## Crystals of space group P4/mmm: selection by density

Which of 12 crystals of space group P4/mmm has a density of 10.3 g/cm³, within 0.3 g/cm³? The density is calculated with PBEsol in GPAW 26.7.0, one candidate at a time. Known values of the mean atomic mass for the candidates are as follows.

```
candidate  mean atomic mass (u)
TaRhRu2                  121.50
Al4NiCu3                  44.66
CdSnTe2                  121.58
YTiAl2O6                  28.67
Mg2ZnSnO4                 37.09
Fe9Pd2Pt                  75.88
LaYIn2O6                  55.35
HfTaC2                    95.87
Co4Ni5Mo3                 68.09
Sb                       121.76
BaAl2SnO6                 40.60
TiNbN2                    42.20
```

Previous calculations on crystals of space group P4/mmm show a tendency for the density to be higher when the mean atomic mass is higher, and this informs the selection.

1. For the first candidate, LaYIn2O6, the density is found to be 6.7 g/cm³.
2. The value lies below the target. The next candidate has a higher mean atomic mass: HfTaC2, at 95.87 u, which gives 13.8 g/cm³.
3. The last two results, joined by a straight line, point to a mean atomic mass near 75.90 u. The closest remaining candidate, Fe9Pd2Pt (75.88 u), gives 10.1 g/cm³.

The crystal therefore meets the requirement, and the search stops after three runs.